**The transverse strain of B2AsN (P-4m2) as a function of strain along [110] under uniaxial stress**

Calculations with PBE in CP2K 2026.2 are used to find the strain along [110] under uniaxial stress at which the transverse strain of B2AsN (P-4m2) comes to -0.522 %, to within 0.060 %. Calculations are available only at -3, -1.5, +1.5 and +3 %.

A first calculation at -1.5 % yields 0.302 %. The value obtained so far is too high. Since a crystal that is stretched in one direction usually shrinks across it, the next setting is +1.5 %, which gives -0.270 %. A straight line through the last two runs reaches the target at about +2.8 %. The nearest available setting lies at +3 %, where the result is -0.513 %. This result, -0.513 % at +3 %, lies within the tolerance, and the search is concluded after three runs.